Goal: find which of 9 crystals of four elements has a bulk modulus of 190.73 GPa, within 4.00 GPa. We calculate the bulk modulus one candidate at a time with PET-OMAD-S+D3(BJ) in UPET.

From earlier calculations we already know the formation energy for every candidate. Here they are:

```json
[
  {"candidate": "Sc2AlInN4 (C2/m)", "formation energy (eV/atom)": -1.39},
  {"candidate": "Ti2Pt2SiGe (P-4m2)", "formation energy (eV/atom)": -0.92},
  {"candidate": "GaB2Sb2As (Imm2)", "formation energy (eV/atom)": 0.17},
  {"candidate": "Zn3Bi2S2Cl8 (C2/m)", "formation energy (eV/atom)": -0.97},
  {"candidate": "Y2ScGaN4 (R3m)", "formation energy (eV/atom)": -1.56},
  {"candidate": "Al2GaIn2N5 (R3m)", "formation energy (eV/atom)": -0.69},
  {"candidate": "YSc2GaN4 (Cmmm)", "formation energy (eV/atom)": -1.62},
  {"candidate": "ZrHfSi2Se2 (Imma)", "formation energy (eV/atom)": -1.22},
  {"candidate": "ScAl4InN6 (Cm)", "formation energy (eV/atom)": -1.31}
]
```

In earlier results for crystals of four elements, those with a higher formation energy mostly showed a lower bulk modulus. So we lean on the formation energy when choosing.

We started with ZrHfSi2Se2. Its bulk modulus comes out at 126.45 GPa.

Below target. Next is YSc2GaN4, with a lower formation energy (-1.62 eV/atom). Result: 201.45 GPa.

The linear estimate points to a formation energy of about -1.56 eV/atom. Closest among the rest is Y2ScGaN4, with -1.56 eV/atom. Result: 187.95 GPa.

So this crystal is the one the search was after. Done after three runs.